For BSbN2 (R3m) I looked for the biaxial strain in the (0001) plane that gives a density of 6.49 g/cm³, accepting a deviation of up to 0.01 g/cm³. The calculations were done with PET-OMAD-S in UPET. For this check, calculations are possible at -2.4, -1.6, -0.8 and 0 % only, and I cannot add intermediate settings.

A first calculation at −0.8 % yields 6.40 g/cm³. The value so far is too low. Since stretching a crystal usually lowers its density, I moved to −1.6 %, which gave 6.49 g/cm³. The result is within tolerance of the target, so no further runs are needed. Total: two runs.